I used PET-MAD-S 1.6 in UPET 0.3.1 to find which of 12 crystals of space group P4/mbm reaches a transverse speed of sound of 1.766 km/s. The tolerance was 0.100 km/s, and each run covered one candidate. Earlier calculations give the mean nearest-neighbour distance of each candidate. Here they are:

| candidate | mean nearest-neighbour distance (Å) |
|---|---|
| Zr2TiSi2 | 2.595 |
| Cs2IF | 3.159 |
| YB2C2 | 1.756 |
| LaB2C2 | 1.803 |
| Na3SiH7 | 1.881 |
| KCaI3 | 3.225 |
| La2Pd2Bi | 2.931 |
| LuB2C2 | 1.734 |
| Th3Al2 | 3.004 |
| TiNb2Si2 | 2.518 |
| TiTa2Si2 | 2.498 |
| CsPbI3 | 3.353 |

I went by a trend seen in earlier results for crystals of space group P4/mbm. Those with a larger mean nearest-neighbour distance mostly have a lower transverse speed of sound.

1. The first candidate is La2Pd2Bi. Its transverse speed of sound comes out as 1.646 km/s.
2. The result is below the target. I moved to a crystal with a smaller mean nearest-neighbour distance, TiNb2Si2 with 2.518 Å. It comes out at 4.253 km/s.
3. The value is too high. Next came Zr2TiSi2, with a larger mean nearest-neighbour distance of 2.595 Å. That gives 4.050 km/s.

The short answer is that the search found nothing. In total it took three runs. Based on what we computed and on the search rule, the mean nearest-neighbour distance we need lies between 2.595 Å and 2.931 Å. I went through the candidates we had not tried yet. None of them has a mean nearest-neighbour distance in that range. The best we got was 1.646 km/s, for La2Pd2Bi.